The aim is to identify the biaxial strain in the (0001) plane for which LiZr4N4Cl4 (R-3m) exhibits a density of 4.329 g/cm³ within 0.009 g/cm³. The calculations employ PBE+D3(BJ) as implemented in VASP 6.6.1. In the present work, only the settings -1.5, -0.75, 0, +0.75 and +1.5 % were accessible to calculation.

The first run, at 0 %, gives 4.412 g/cm³. The value obtained so far is too high. Since stretching a crystal usually lowers its density, the next run used +1.5 %, which gave 4.328 g/cm³. The value thus meets the target of 4.329 g/cm³ within the stated tolerance, and the search ends here after two runs. An interpolation between the calculated points places exactly 4.329 g/cm³ at about +1.482 %.